The task is to find, among 10 crystals that contain iridium, a crystal with a formation energy of -0.57 eV/atom give or take 0.03 eV/atom. We work through the candidates one by one, using PBEsol in the unnamed code. The table below lists the mean atomic mass of each candidate, which is already known.

```
candidate            mean atomic mass (u)
Pd2PtIrGe2 (P4/nmm)                   124
AlInIr4B4 (C2/m)                       95
TiIrWMo (F-43m)                       130
Ir2W (Cmcm)                           189
Al3NiIrRu (P4mm)                       72
Ni2Ir7 (P-31m)                        163
BaNiIr2 (R3m)                         145
PdIrSi2 (P4/mmm)                       89
Sc3Al3Ga2Ir (P-62m)                    61
TaIr2Mo5 (P-4m2)                      131
```

Earlier results for crystals that contain iridium show that those with a higher mean atomic mass mostly have a higher formation energy as well. We use this to guide the choice among the candidates.

The first candidate is Ni2Ir7, and its formation energy comes out at 0.04 eV/atom. The value lies above the target, so we turn to Al3NiIrRu, whose mean atomic mass of 72 u is lower. It comes out at -0.78 eV/atom. A linear estimate from the last two results suggests a mean atomic mass of roughly 95 u. AlInIr4B4, with 95 u, is the nearest candidate left, and its result is -0.31 eV/atom. Drawing a straight line through the last two results, we expect the target near a mean atomic mass of 82 u. The closest remaining candidate is PdIrSi2, at 89 u, which gives -0.34 eV/atom. After four runs, we have to stop here. The results and the search rule point to a mean atomic mass somewhere from 72 u to 89 u, and no candidate we have not yet tried lies in that window. The nearest we came was Al3NiIrRu's value of -0.78 eV/atom.